At what strain along [1-100] under uniaxial stress does the density of MoSi2 (P6_222) reach 6.330 g/cm³, within 0.005 g/cm³? Calculations with PBEsol in VASP were used to find out. Calculations are available only at the following settings: 0, +0.8, +1.6 and +2.4 %.

The search begins at +2.4 %, which gives 6.265 g/cm³.

The value so far is too low. Since stretching a crystal usually lowers its density, the next setting to try is +1.6 %, which gives 6.296 g/cm³.

A straight-line estimate through the last two runs lands at about +0.72 %. Since +0.8 % is the nearest available setting, that was run next, giving 6.327 g/cm³.

That meets the target within the tolerance, which ends the search after three runs.